We sought the strain along [001] under uniaxial stress at which the volume per atom of Cu5Pt (Cmmm) reached 12.158 Å³ to within 0.005 Å³, using PBEsol calculations in GPAW 26.7.0. The search was limited to the settings for which runs were possible, namely -2, -1, 0, +1 and +2 %.

We started at 0 %, which gave 12.117 Å³. The result so far was too low. It is known that stretching a crystal usually gives it more volume, so +1 % was chosen next and gave 12.142 Å³.

A straight line through the last two runs reached the target at about +1.6 %. The nearest available setting was +2 %, which gave 12.168 Å³. Between the neighbouring settings +1 % and +2 % the result passed the target of 12.158 Å³, but both values were outside the tolerance. We therefore recorded +2 %, whose value of 12.168 Å³ was closest, and noted that a straight line between the two results reached the target at about +1.6 %.

For reference, the table gives every run in the order it was made.

| strain (%) | volume per atom (Å³) |
|---|---|
| 0 | 12.117 |
| 1 | 12.142 |
| 2 | 12.168 |